The question here is at which biaxial strain in the (001) plane the volume per atom of Ga4BiAs3 (Pmm2) comes to 24.481 Å³, to within 0.040 Å³. Calculations with r2SCAN in VASP 6.6.1 are used to find it. The settings open to us are limited to -1.5, -0.75, 0, +0.75 and +1.5 %, so only these can be considered.

At 0 %, the first calculation yields 24.830 Å³. The result is too high. Physics helps with the next choice here: stretching a crystal usually gives it more volume. Following this, we move to -1.5 %, which gives 24.398 Å³.

The runs at -1.5 % and 0 % lie on either side of the target, so we try -0.75 % in between and obtain 24.613 Å³. No available setting meets the target of 24.481 Å³. It lies between the results for the neighbouring settings -1.5 % and -0.75 %, yet both miss it by more than the tolerance. The best we can offer is -1.5 %, which gives 24.398 Å³, and a linear interpolation puts the target at roughly -1.21 %.

The table below lists all the runs described above, in the order in which they were carried out.

| strain (%) | volume per atom (Å³) |
|---|---|
| 0 | 24.830 |
| -1.5 | 24.398 |
| -0.75 | 24.613 |